Determination of the biaxial strain in the (100) plane required for a target volume per atom in Ga2In2As3N (Pm)

The volume per atom of Ga2In2As3N (Pm) was calculated with VASP 6.6.1 at the PBEsol level for several values of the biaxial strain in the (100) plane, until a value of 21.96 Å³ was reached within 0.02 Å³. Only the settings -0.5, 0, +0.5 and +1 % could be sampled in the calculations.

The search was started at +1 %, where 22.12 Å³ was found.

The value obtained so far was too high. Since stretching a crystal usually gives it more volume, the search moved to +0.5 %, which gave 21.96 Å³.

The deviation from the target of 21.96 Å³ is smaller than the tolerance, and the search was stopped at this point.